Tuning the transverse strain of Ti2Nb2CN3 (Pmmm) by strain along [010] under uniaxial stress

We searched for the strain along [010] under uniaxial stress that brought the transverse strain of Ti2Nb2CN3 (Pmmm) to 0.092 %, to within 0.020 %, using PET-OMAD-S calculations in UPET 0.3.1. Only a fixed set of settings was available for the simulations: -1, -0.5, +0.5 and +1 %.

A first calculation at +0.5 % yielded -0.090 %. With the current value too low, the search drew on a basic fact: a crystal that is stretched in one direction usually shrinks across it. Following it, the next run was made at -0.5 % and gave 0.096 %. The run at -0.5 % gave 0.096 %, close enough to 0.092 %, and the search ended after two runs. Interpolated from the runs, the setting for exactly 0.092 % came out at about -0.478 %.